For Ta3NbSi4 (Pmmm), the mean nearest-neighbour distance depends on the pressure. The search seeks a mean nearest-neighbour distance of 2.5781 Å, within 0.0030 Å. The calculations use UPET 0.3.1 with PET-OMAD-S. Calculations are available only at 0, 5, 10 and 20 GPa.

A first calculation at 5 GPa yields 2.5591 Å.

The last result was too low. In general, pressure usually brings the atoms closer together. This led to 0 GPa as the next setting, with a result of 2.5760 Å. The value is within the tolerance of the target, so the search stopped.